# Dependence of the work function of MgAg3 (I4/mmm) on thickness of a film with (100) faces

For MgAg3 (I4/mmm), the thickness of a film with (100) faces that gives a work function of 4.01 eV within 0.01 eV is determined with revPBE+D3(BJ), using CP2K. Before these calculations, the structures were relaxed with PBEsol. Runs are possible only at the following settings: 4.1, 6.1, 8.1 and 10.2 Å.

The initial calculation is performed at 6.1 Å and yields 3.94 eV.

The value falls short of the target. Since the direction is not known from a single run, a second run is made at 8.1 Å, giving 3.92 eV.

The change moved away from the target. The next run is therefore made on the other side, at 4.1 Å, giving 4.02 eV.

The target of 4.01 eV is thereby met within the tolerance. No further runs are needed.